Goal: the pressure at which the volume per atom of GaFe2 (P6/mmm) reaches 11.1 Å³, within 0.1 Å³. Calculations use PBEsol in VASP. The choice is limited to 0, 3, 6, 9 and 12 GPa. Runs at other settings are not possible.

The first run is at 0 GPa. It gives 11.8 Å³. The value so far is too high. It is known that pressure lowers the volume per atom. So the next setting is 6 GPa. It gives 11.4 Å³.

Right direction, too short a step. Next: 12 GPa. Result: 11.1 Å³. The target was 11.1 Å³. This result is within the tolerance. No further runs are needed.